# Choosing the biaxial strain in the (0001) plane at which Zn2AlInO5 (P6_3/mmc) attains a required volume per atom

At which biaxial strain in the (0001) plane does the volume per atom of Zn2AlInO5 (P6_3/mmc) reach 11.259 Å³, to within 0.020 Å³? Calculations with r2SCAN+rVV10 in the unnamed plane-wave code are used to find out. Calculations can be run only at the following settings: -1, 0, +1 and +2 %.

At +1 %, the starting point, the result is 11.393 Å³.

As things stand the result is too high. We know that stretching a crystal usually gives it more volume, and this points towards -1 %. That setting gives 11.130 Å³.

From the last two runs, a linear estimate places the target near 0.0 %. The run at 0 %, the nearest available, yields 11.263 Å³.

The result falls within the tolerance, so no further runs are needed. In all, three runs were made.

Taken together, the runs form the table below, arranged in the order in which they were made.

```json
[
  {"strain (%)": 1, "volume per atom (Å³)": 11.393},
  {"strain (%)": -1, "volume per atom (Å³)": 11.130},
  {"strain (%)": 0, "volume per atom (Å³)": 11.263}
]
```